Screening sheets that contain tellurium by interlayer binding energy

Which of these 11 sheets that contain tellurium reaches an interlayer binding energy of 0.32 J/m², within 0.01 J/m²? We find out by running PET-OMat-S+D3(BJ) in UPET on one candidate after another.

Earlier calculations give us the layer spacing of every candidate, listed below.

```
candidate,form,layer spacing (Å)
WTeS,"parallel, S over Te",7.04
GaInTeS,"parallel, S over Ga",8.10
WTeSe,"parallel, Te over a hollow",6.65
Bi2Te3,"turned 180°, Te over Te",11.26
Al2TeSe,"parallel, Se over Te",8.92
InTe,"parallel, Te over In",8.68
Bi2TeSe2,"parallel, Se over Se",10.79
BiAsTeSe2,"parallel, Te over Se",10.49
InSbTeSe2,"parallel, Te over a deeper Se",9.48
MnBi2Te4,"parallel, Te over Bi",13.77
Sb2Te2Se,"turned 180°, Se over Te",10.78
```

Among sheets that contain tellurium, a larger layer spacing mostly goes with a lower interlayer binding energy, according to earlier results. That helps us pick the next candidate.

The first candidate, Bi2Te3, comes out at 0.19 J/m². Below the target, so we choose Al2TeSe, whose layer spacing of 8.92 Å is smaller, and obtain 0.18 J/m². The result for Al2TeSe moved away from the target, against the rule of thumb, so the layer spacing is not all that counts. We carry on with the search. Since the result is below the target, we pick WTeSe, with a smaller layer spacing of 6.65 Å. Result: 0.57 J/m². The last two results, joined by a straight line, suggest a layer spacing of about 8.11 Å. Nearest among the rest is GaInTeS with 8.10 Å, and it comes out at 0.31 J/m². That is within the tolerance, so the search is over.